Among 14 crystals of space group Pmmm, I looked for a Fermi velocity of 9.8 ×10⁵ m/s to within 0.1 ×10⁵ m/s, calculating one candidate at a time with PBE in SIESTA.

Earlier calculations already give the volume per atom of each candidate, and I have collected them in the table below.

| candidate | volume per atom (Å³) |
|---|---|
| CoNiPtW | 13.1 |
| FeNiAuPt | 14.3 |
| TiPtSi2 | 14.5 |
| FePd2Pt | 14.8 |
| NiPtIrRu | 13.8 |
| MnFeNiPt | 13.2 |
| CaCuSO | 16.7 |
| CaFeSO | 16.7 |
| Fe2PdPt | 14.0 |
| CoNiIrMo | 12.8 |
| CaMnSO | 17.4 |
| AlInBi2 | 28.9 |
| TaCoNiIr | 13.2 |
| MnNiPtRu | 13.3 |

In earlier results for crystals of space group Pmmm, a larger volume per atom is mostly paired with a higher Fermi velocity. I used that pattern to decide which candidate to try.

I started with Fe2PdPt, which gives 4.2 ×10⁵ m/s. Falling short of the target, I turned to a crystal with a larger volume per atom, AlInBi2 at 28.9 Å³. It gives 9.8 ×10⁵ m/s. This crystal fits the target of 9.8 ×10⁵ m/s, and I stopped there after two runs.